Calculations with PBE+D3(BJ) in GPAW were used to establish the strain along [11-20] under uniaxial stress at which NbMoS4 (P-6m2) attained a uniaxial stress of 2.15 GPa, with a tolerance of 0.30 GPa. The grid of settings comprised -1.5, -0.75, +0.75 and +1.5 % only.

The initial setting was −0.75 %, giving −1.40 GPa.
Because more stretching needs more tensile stress, and the result up to that point was too low, +0.75 % was chosen next. It gave 1.35 GPa.
A linear estimate from the last two runs placed the target near +1.19 %, so the next run was made at +1.5 %, the closest available setting. It gave 2.61 GPa.
The settings +0.75 % and +1.5 % are neighbours, and the target of 2.15 GPa lay between their results. Neither result fell within the tolerance, so the search ended without a match. The closest was +1.5 % at 2.61 GPa. A linear estimate between the two put the target near +1.23 %.